A target Young's modulus among crystals of four elements

We searched 9 crystals of four elements for a Young's modulus of 134 GPa (tolerance 6 GPa), calculating one candidate after another with SevenNet-0 in SevenNet.

For each candidate, the mean nearest-neighbour distance from earlier calculations is as follows:

```
candidate,mean nearest-neighbour distance (Å)
Mg5HgSe2S4 (P3m1),2.4991
Ni2PtRuSi4 (Pm),2.3825
Ti2TaCo8W (R3m),2.4704
Al2Ga4As3P3 (Cm),2.4054
Rb2SrCaBr6 (P2_1/c),3.0643
ZnAl4CuO8 (F-43m),1.9382
Mg2SiSnO6 (R3),1.9007
Li6TaNb2O6 (P-31m),1.9350
MnCoNi5Au (Pmmm),2.4798
```

Going by earlier results for crystals of four elements, candidates with a larger mean nearest-neighbour distance should mostly have a lower Young's modulus, so the choice is made on that basis.

The first candidate is Ti2TaCo8W, with a Young's modulus of 167 GPa.

That is too high, so next is a crystal with a larger mean nearest-neighbour distance: Mg5HgSe2S4, at 2.4991 Å. It gives 42 GPa.

Since the value falls short, we chose MnCoNi5Au, with a smaller mean nearest-neighbour distance of 2.4798 Å, and obtained 146 GPa.

The search ends without a match. Judging by the results so far and the rule that guided the search, the crystal sought should have a mean nearest-neighbour distance between 2.4798 Å and 2.4991 Å, but none of the untried candidates falls within that range. The closest result was that of MnCoNi5Au, at 146 GPa.